# Search for the biaxial strain in the (0001) plane at which CaAgAs (P-62m) reaches a set mean nearest-neighbour distance

I want to find the biaxial strain in the (0001) plane at which CaAgAs (P-62m) has a mean nearest-neighbour distance of 2.82 Å, within 0.01 Å. For this, I run PET-MAD-S 1.6 calculations in UPET. The protocol allows runs at -1.6, -0.8, 0, +0.8 and +1.6 % and at no other settings.

The first run, at 0 %, gives 2.84 Å.

The last run left the value too high. Given that stretching a crystal usually moves its atoms apart, the next setting should be −0.8 %. With it I get 2.82 Å. With this the target is met, and I close the search after two runs.